**Determination of the pressure that yields a target volume per atom in LiGaTe2 (I-42d)**

For LiGaTe2 (I-42d), the pressure is sought that yields a volume per atom of 28.375 Å³, with a tolerance of 0.090 Å³. Answers are obtained from PET-OMAD-S calculations carried out with UPET. Calculations could be carried out only at 0, 0.5, 1 and 2 GPa.

At 0 GPa, the first result is 29.301 Å³. The current value is too high. As pressure lowers the volume per atom, the appropriate next setting is 0.5 GPa, for which the calculation returned 28.796 Å³. A straight line through the last two runs reaches the target at approximately 0.92 GPa. The nearest available setting, 1 GPa, gives 28.353 Å³. This falls within the tolerance, and the search is accordingly concluded.